We search among 8 crystals of three elements for one with an elastic constant C44 of 55.7 GPa within 5.0 GPa, computing one candidate at a time with PBEsol in GPAW.

Earlier calculations give the mean nearest-neighbour distance for every candidate, as the following table shows.

| candidate | mean nearest-neighbour distance (Å) |
|---|---|
| Sr2AsBr (R-3m) | 3.11 |
| Zn3CdO4 (P3m1) | 1.98 |
| NbRhPb (half-Heusler) | 2.69 |
| Tl2BrF (P4/mmm) | 3.10 |
| Zr3HfN4 (P4/mmm) | 2.26 |
| KMgF3 (cubic perovskite) | 2.16 |
| Hf3VC4 (Pm-3m) | 2.26 |
| Li2HgI4 (P-42m) | 2.76 |

Among crystals of three elements, a larger mean nearest-neighbour distance has mostly gone together with a lower elastic constant C44 in earlier results, and the search makes use of this.

We start with Li2HgI4. The calculation gives 7.9 GPa. Since the result is too low, we go to a smaller mean nearest-neighbour distance: Hf3VC4, at 2.26 Å, gives 169.4 GPa. The last two results define a line that meets the target at a mean nearest-neighbour distance of roughly 2.61 Å. We choose NbRhPb, with 2.69 Å, and get 54.6 GPa. This crystal is the one the search looks for, and the search ends after three runs.